# Which of the crystals with the Heusler structure meets a target Fermi velocity?

Which of 10 crystals with the Heusler structure has a Fermi velocity of 7.8 ×10⁵ m/s, within 0.3 ×10⁵ m/s? To answer this, the Fermi velocity is calculated candidate by candidate at the PW91 level using VASP. The mean nearest-neighbour distance of each candidate, known from earlier calculations, is listed below.

```
candidate  mean nearest-neighbour distance (Å)
RbTl2Bi                                  3.592
LiMg2Ag                                  2.890
VFe2Si                                   2.436
LiGa2Ru                                  2.630
LiGa2Rh                                  2.636
AlCu2Pt                                  2.602
VCo2Si                                   2.456
VOs2Si                                   2.595
LiGa2Ir                                  2.644
VMn2Si                                   2.453
```

Previous results for crystals with the Heusler structure reveal a positive correlation: those with a larger mean nearest-neighbour distance mostly exhibit a higher Fermi velocity. This informs the order of evaluation.

The initial calculation, for LiGa2Ru, returns a Fermi velocity of 7.0 ×10⁵ m/s. As this falls short of the target, a crystal with a larger mean nearest-neighbour distance is chosen next: LiGa2Ir, with 2.644 Å, which gives 7.6 ×10⁵ m/s. The target is reproduced within the tolerance, and this crystal is accordingly selected.